Strain along [0001] under uniaxial stress required for a target volume per atom in In2Fe4Co (R-3m)

In2Fe4Co (R-3m): the strain along [0001] under uniaxial stress is sought at which the volume per atom equals 13.31 Å³ within 0.01 Å³. Runs use PBEsol in VASP 6.6.1. Runs are available only at -1.5, -0.75, 0, +0.75 and +1.5 %.

First run, at +0.75 %: 13.41 Å³. Current result: too high. Because stretching a crystal usually gives it more volume, the search moves to -0.75 %. Result: 13.31 Å³. This is within tolerance. The search ends.